**Selection of a crystal with a chosen Debye temperature from crystals with the wurtzite structure**

Candidates from a set of 10 crystals with the wurtzite structure are calculated in turn, with LDA in VASP, until one has a Debye temperature within 40.0 K of 222.8 K.

The table lists the volume per atom of each candidate, taken from earlier calculations.

| candidate | volume per atom (Å³) |
|---|---|
| BN | 5.78 |
| SiSn | 26.71 |
| AlN | 10.27 |
| InN | 15.11 |
| MgS | 21.93 |
| BP | 11.38 |
| SiGe | 21.07 |
| ZnTe | 27.10 |
| SiC | 10.22 |
| CdS | 24.06 |

For crystals with the wurtzite structure, earlier results indicate that the Debye temperature is mostly lower where the volume per atom is larger. This serves as a guide. For the first candidate, InN, the calculated Debye temperature is 377.6 K. Since the value is too high, the search moves to a larger volume per atom. SiGe, with 21.07 Å³, gives 459.6 K. SiGe does not follow the expected trend, since its result lies further from the target. The volume per atom is not the only influence. The search is continued. To bring the value down, a candidate with a larger volume per atom is taken: CdS, at 24.06 Å³. The result is 221.1 K. This crystal fulfils the condition. The search ends after three runs.